This search looks for the biaxial strain in the (0001) plane that brings the volume per atom of Si2GeC (R3m) to 15.319 Å³. A deviation of up to 0.020 Å³ is accepted. All runs use PBE in VASP. The set of possible settings was limited to -1, -0.5, 0, +0.5 and +1 %.

The starting point is 0 %. It gives 15.411 Å³. The value obtained so far is too high. Since stretching a crystal usually gives it more volume, the search moves to -0.5 %. This run gives 15.305 Å³. The target is reached at -0.5 %, with 15.305 Å³. In total, two runs were made. The exact target of 15.319 Å³ would lie at roughly -0.434 %, by interpolation between the runs.